We want the biaxial strain in the (001) plane at which Li2CN2 (I4/mmm) has a mean nearest-neighbour distance of 1.5662 Å. A tolerance of 0.0004 Å is allowed. The runs use PBEsol in VASP. Only -1, -0.5, 0, +0.5 and +1 % can be used as settings.

First run: 0 %. Result: 1.5640 Å. We try +1 % next, because the value is too low and stretching a crystal usually moves its atoms apart. The run gives 1.5682 Å. The linear estimate from the last two runs is about +0.52 %. We take +0.5 %, the closest available setting. The result is 1.5661 Å. This is within the tolerance. The search ends after three runs.